Search for the pressure that gives Ir (fcc) a target lattice parameter a

The question is at which pressure the lattice parameter a of Ir (fcc) reaches 3.8464 Å, within 0.0010 Å. Calculations with PBE in VASP answer it. Only the settings 0, 2.5, 5 and 7.5 GPa are available for runs.

The first run is made at 0 GPa. It gives 3.8721 Å. The current value is too high. It is known that pressure usually shortens the lattice parameters. The next setting is chosen on that basis. The run uses 5 GPa. It gives 3.8544 Å. A linear estimate from the last two runs gives about 7.3 GPa. The closest setting available is 7.5 GPa. The run there gives 3.8460 Å. The target of 3.8464 Å is met within the tolerance. The search stops here.